### The pressure required for a target lattice parameter a in BaClF (P4/nmm)

The aim was to find the pressure for which the lattice parameter a of BaClF (P4/nmm) equals 4.2035 Å within 0.0070 Å. All runs used PET-OMAD-S in UPET. Calculations are available only at the following settings: 0, 1.5, 3 and 6 GPa.

The search started at 1.5 GPa with a result of 4.3069 Å. Because pressure usually shortens the lattice parameters, a value that is too high indicates on which side the target lies. The next run was therefore made at 6 GPa and yielded 4.2026 Å. The tolerance is thus satisfied, and the search terminates after two runs. Interpolated between the runs, exactly 4.2035 Å would be attained at roughly 5.96 GPa.